Finding the biaxial strain in the (110) plane that gives GaN (zinc blende) its target mean nearest-neighbour distance

This memo tracks a search: for GaN (zinc blende), what biaxial strain in the (110) plane brings the mean nearest-neighbour distance to 1.9587 Å within 0.0010 Å? Each run uses Stillinger-Weber in LAMMPS. We can run the calculations at -1.2, 0, +1.2 and +2.4 % and at no other settings.

The first run, at −1.2 %, gives 1.9391 Å. So far the result is too low. We know that stretching a crystal usually moves its atoms apart, so that points to 0 % as the next setting. It gives 1.9538 Å. The last step went the right way but not far enough, so we go further, to +1.2 %. It gives 1.9586 Å. The search ends here, since this is within the tolerance. Total: three runs.

The runs described above are gathered in the following table, listed in the order they were run.

```
strain (%),mean nearest-neighbour distance (Å)
-1.2,1.9391
0,1.9538
1.2,1.9586
```